**Screening crystals that contain phosphorus for a target effective hole mass**

For 17 crystals that contain phosphorus, the effective hole mass is calculated with PBE+D3 in GPAW, candidate by candidate, until one reaches 0.310 mₑ within 0.009 mₑ. The crystal structures were relaxed beforehand with a different method, PBEsol. The table below collects the band gap of all candidates, as obtained in earlier calculations.

| candidate | structure | band gap (eV) |
|---|---|---|
| In4AsP3 | P3m1 | 0.36 |
| CaZn2P2 | P-3m1 | 0.82 |
| Ga2In2AsP3 | Pm | 0.65 |
| Al2AsP | R3m | 1.39 |
| Al4GaInP6 | Cm | 1.58 |
| Al3AsP2 | P3m1 | 1.34 |
| In4AsP3 | Cm | 0.38 |
| GaIn2AsP2 | Cc | 0.69 |
| Al4Ga4AsP7 | P3m1 | 1.18 |
| AlGaIn2As3P | Cm | 0.55 |
| GaIn5As2P4 | P1 | 0.48 |
| Al3Ga2As3P2 | Cm | 1.47 |
| AlGa2As2P | I-4m2 | 1.39 |
| Ga5InAs2P4 | P1 | 1.02 |
| In3AsP2 | Cmc2_1 | 0.41 |
| Ca3PCl3 | Pm-3m | 1.77 |
| Ga5AsP4 | Cm | 1.50 |

The choice of candidate follows a trend from earlier results for crystals that contain phosphorus: where the band gap is larger, the effective hole mass is mostly larger as well.

1. Calculation of CaZn2P2 comes first and gives 0.226 mₑ.
2. With the value too low, Al4Ga4AsP7 follows, with a larger band gap of 1.18 eV. It yields 0.286 mₑ.
3. Drawing a straight line through the last two results places the target near a band gap of 1.32 eV. Next is Al3AsP2 (1.34 eV), which gives 0.315 mₑ.

The result is close enough to the target, and the search stops at this crystal.